Calculations with PBEsol in VASP, one candidate at a time, should find which of 9 crystals that contain boron has an effective hole mass of 0.858 mₑ within 0.020 mₑ. The table below lists the band gap of every candidate, taken from earlier calculations.

```
candidate         band gap (eV)
B3AsP2 (Cm)                0.89
Al2GaBN4 (Pmm2)            2.62
Al3GaB2P6 (P31m)           0.82
AlBAs2 (R3m)               0.34
Al2B3As5 (Cm)              0.44
ScInBN3 (Cm)               1.66
Al3BN4 (C2/m)              2.32
B4SbAs2P (R3m)             0.34
B3PC6N2 (P1)               1.59
```

Among crystals that contain boron, a larger band gap mostly goes with a larger effective hole mass, as earlier results show. The search uses this to choose its candidates. The first candidate, B3AsP2, gives 0.338 mₑ. Too low, so we pick a crystal with a larger band gap, namely Al3BN4 at 2.32 eV. It yields 0.863 mₑ. This crystal is therefore the one the search looks for.